Target: electron affinity of 2.80 eV ± 0.10 eV among 14 films with (100) faces. Candidates are calculated one by one with PBEsol in CP2K. The calculations used structures previously relaxed with r2SCAN.

The table lists the band gap of each candidate, taken from earlier calculations.

```
candidate         crystal structure    film  band gap (eV)
MgBi2O6(100)               P4_2/mnm   7.3 Å          0.680
LaCuSeO(100)                 P4/nmm   4.0 Å          1.147
Sr2TaGaO6(100)                 I4/m   8.3 Å          3.037
BaClF(100)                   P4/nmm   4.4 Å          5.532
BaSrCa2Sb2O(100)               I4mm   9.6 Å          0.501
CaCu2O3(100)                   Pmmn   8.1 Å          0.463
Al4GaSb5(100)                  Imm2   4.4 Å          1.376
Ga5As3P2(100)                  Imm2   7.9 Å          1.052
Sr2ZrTiO6(100)                 I4/m   8.4 Å          2.899
Ga3As2P(100)                  I-4m2   6.0 Å          0.197
Al2B3As5(100)                    C2  12.4 Å          0.838
Ba2SnPbO6(100)                 I4/m   8.9 Å          0.316
In2O3(100)                     C2/m   5.8 Å          0.734
Al2InSb3(100)                 I-4m2   8.9 Å          0.669
```

The choice of candidates follows a trend seen earlier for films with (100) faces. Those with a larger band gap mostly have a smaller electron affinity.

The first candidate is Ga5As3P2(100). Its electron affinity comes out as 3.94 eV. Too high. Sr2ZrTiO6(100), whose band gap is 2.899 eV, is larger in band gap and gives 3.27 eV. To bring the value down, Sr2TaGaO6(100) is chosen for its larger band gap (3.037 eV). Result: 2.80 eV. This crystal meets the target within the tolerance. The search stops here.